Screening crystals of space group P3m1 by their maximum zone-centre phonon frequency without LO shift

The task is to find, among 12 crystals of space group P3m1, a crystal whose maximum zone-centre phonon frequency without LO shift is 685.7 cm⁻¹, allowing a deviation of 20.0 cm⁻¹. We calculate the candidates one after another with PBEsol in the unnamed plane-wave code.

Earlier calculations have already given the bulk modulus of every candidate. These values are collected in the following table.

```json
[
  {"candidate": "Ga3AlN4", "bulk modulus (GPa)": 192},
  {"candidate": "NbWSiC", "bulk modulus (GPa)": 253},
  {"candidate": "In3AsPN", "bulk modulus (GPa)": 72},
  {"candidate": "Ag2AuSb", "bulk modulus (GPa)": 101},
  {"candidate": "AlCuPt", "bulk modulus (GPa)": 171},
  {"candidate": "NbVBC", "bulk modulus (GPa)": 279},
  {"candidate": "Mg2CdHgTe4", "bulk modulus (GPa)": 39},
  {"candidate": "Al2GaSb2As", "bulk modulus (GPa)": 58},
  {"candidate": "TiCoN2", "bulk modulus (GPa)": 264},
  {"candidate": "In3NiCu", "bulk modulus (GPa)": 97},
  {"candidate": "GaNiCu", "bulk modulus (GPa)": 150},
  {"candidate": "Al6SbP5", "bulk modulus (GPa)": 79}
]
```

Among crystals of space group P3m1, a higher bulk modulus has mostly gone together with a higher maximum zone-centre phonon frequency without LO shift in earlier results. This helps us decide which candidate to try next.

For the first run we choose Ag2AuSb, and obtain 164.1 cm⁻¹. Because this is too low, the next run is for TiCoN2, a crystal with a higher bulk modulus (264 GPa). It yields 637.7 cm⁻¹. The result falls short of the target. Following the rule of thumb, we move to a higher bulk modulus and calculate NbVBC, whose bulk modulus is 279 GPa. The result is 675.1 cm⁻¹. Since the value lies within the tolerance, this is the crystal we set out to find. In total the search required three runs.